This section asks which share of Ge replaced by Si gives BaGeO3 (P2_12_12_1) a volume per atom of 15.81 Å³, within 0.05 Å³. Each run is a PBEsol calculation in Quantum ESPRESSO 7.5. Runs can be carried out at 0, 25, 50, 75 and 100 % but not in between or beyond these settings.

At 0 %, the starting point, the result is 16.79 Å³.

Next came 25 %, which gave 16.56 Å³. It was chosen because the first run, made at the outermost setting, had produced a value that was too high, leaving only the settings on one side.

Going the right way, but not yet far enough, we take the next run at 50 % and obtain 16.32 Å³.

That moved toward the target without reaching it, so the next run goes further, to 75 %, and gives 16.07 Å³.

The last step went the right way but not far enough, so we continue to 100 %. It gives 15.83 Å³.

The result falls within the tolerance, which completes the search in five runs.

For reference, every run described above is collected in the following table, in the order it was carried out.

| share replaced (%) | volume per atom (Å³) |
|---|---|
| 0 | 16.79 |
| 25 | 16.56 |
| 50 | 16.32 |
| 75 | 16.07 |
| 100 | 15.83 |